Among 9 films that contain selenium, one with an ionisation energy of 5.51 eV, within 0.04 eV, was to be found. Candidates were calculated one at a time with SCAN in VASP 6.6.1. Before these calculations, the structures were relaxed with r2SCAN. From earlier calculations, the following values of band gap are available for the candidates:

| candidate | crystal structure | film | band gap (eV) |
|---|---|---|---|
| InAgSe2(110) | I-42d | 4.3 Å | 2.20 |
| LiInSe2(010) | Pna2_1 | 12.6 Å | 2.24 |
| Cd2HgTe2Se(11-20) | P3m1 | 9.0 Å | 1.18 |
| TlCuSe2(110) | I-42d | 8.3 Å | 0.25 |
| HgSe(110) | zinc blende | 8.7 Å | 0.71 |
| Cd3SeS2(010) | Imm2 | 12.6 Å | 1.61 |
| MgSe(001) | rock salt | 10.9 Å | 2.63 |
| BaSe(110) | rock salt | 11.6 Å | 1.88 |
| MgPbSe2(11-20) | R-3m | 8.1 Å | 2.03 |

For films that contain selenium, a larger band gap has been found in earlier results to go mostly with a higher ionisation energy. The choice was guided by this.

1. The first candidate taken was LiInSe2(010), and its ionisation energy came out as 6.31 eV.
2. Too high a result was obtained, and the next candidate, Cd2HgTe2Se(11-20), was picked for its smaller band gap of 1.18 eV. Its result is 5.47 eV.

The target of 5.51 eV is met within the tolerance, so this crystal is the one that was sought.